AlInCu2O4 (P2/m): finding the pressure that gives the wanted density

At what pressure does the density of AlInCu2O4 (P2/m) reach 6.072 g/cm³, within 0.008 g/cm³? We answer this with LDA calculations in CP2K. The calculations can be done at 0, 1.5, 3 and 4.5 GPa. No other settings are available.

We start at 0 GPa. The result is 6.014 g/cm³. The last value was too low. Since pressure raises the density, the right move is toward 3 GPa. The result there is 6.127 g/cm³. The linear estimate from the last two runs is about 1.5 GPa. The nearest setting is 1.5 GPa. There we get 6.071 g/cm³. This is close enough to the target of 6.072 g/cm³, and we stop after three runs.